We searched 11 crystals that contain rubidium for one with an effective electron mass of 0.469 mₑ, within 0.008 mₑ, computing the effective electron mass of each candidate in turn with rSCAN in GPAW 26.7.0. The table below lists the band gap of each candidate, as known from earlier calculations.

| candidate | structure | band gap (eV) |
|---|---|---|
| RbKF2 | P4/mmm | 6.404 |
| RbH | rock salt | 3.245 |
| Rb2Se | antifluorite | 2.128 |
| RbI | rock salt | 4.359 |
| RbK3F4 | Pm-3m | 6.522 |
| Rb2Te | antifluorite | 2.195 |
| RbKTe | half-Heusler | 2.336 |
| Rb2TeBr6 | Fm-3m | 2.125 |
| Rb2S | antifluorite | 2.307 |
| RbF | rock salt | 6.372 |
| Rb3KF4 | Pm-3m | 6.374 |

The choice is guided by earlier results for crystals that contain rubidium, in which a larger band gap mostly came with a larger effective electron mass. The first candidate is Rb2Se, whose effective electron mass comes out as 0.326 mₑ. Too low, so a larger band gap was needed next. RbF, with a band gap of 6.372 eV, yields 0.474 mₑ. This lies within the tolerance around the target of 0.469 mₑ, so this crystal is the one sought, found after two runs.